**Searching crystals of four elements for a chosen minimum direct gap**

Which of 13 crystals of four elements has a minimum direct gap of 0.678 eV, within 0.100 eV? We calculate the minimum direct gap for one candidate at a time, with PBE in Quantum ESPRESSO.

We already have the mean nearest-neighbour distance for all candidates from earlier calculations. They are listed below.

| candidate | structure | mean nearest-neighbour distance (Å) |
|---|---|---|
| ZrTiGe2O6 | Fm-3m | 2.13 |
| RbKHgO2 | I4mm | 2.29 |
| Cd2HgSeS2 | P3m1 | 2.60 |
| Na2LiSbI6 | P4/m | 3.09 |
| Cs2BaPbI6 | P4/mmm | 3.50 |
| Cs3SbAsI9 | P3m1 | 3.19 |
| MgTi2ZnO6 | R3 | 1.90 |
| Pb5Te2SeS2 | I4mm | 2.95 |
| YSc2InN4 | P4/mmm | 2.29 |
| YSc2GaN4 | I-4m2 | 2.24 |
| CaLa2TiO6 | R-3 | 2.10 |
| BaCaSeO | P4/mmm | 2.83 |
| CaHClO | P6_3mc | 1.76 |

Among crystals of four elements, a larger mean nearest-neighbour distance mostly goes with a smaller minimum direct gap. Earlier results show this. It guides our choice. We begin with BaCaSeO and obtain 1.627 eV. Too high. We need a larger mean nearest-neighbour distance, so we take Na2LiSbI6 (3.09 Å). It gives 0.227 eV. A linear estimate through the two most recent results gives a mean nearest-neighbour distance of about 3.01 Å. Of the candidates still available, Pb5Te2SeS2 lies nearest at 2.95 Å, and its result is 0.667 eV. That is close enough. Pb5Te2SeS2 gives 0.667 eV, which matches the target of 0.678 eV.